For InB2SbN2 (P3m1) we ask which pressure gives a lattice parameter c of 10.441 Å within 0.020 Å. The answer comes from a series of rev-vdW-DF2 calculations carried out in VASP. Only 0, 1.5, 3 and 6 GPa can be chosen as settings for a run.

The starting run at 0 GPa comes out at 10.768 Å. The value so far is too high. Since pressure usually shortens the lattice parameters, the next run uses 3 GPa, which gives 10.571 Å. A linear estimate from the last two runs puts the target near 5.0 GPa. We run at 6 GPa, the closest available setting, and get 10.433 Å. With this, we are within the tolerance of the target, and no further runs are needed.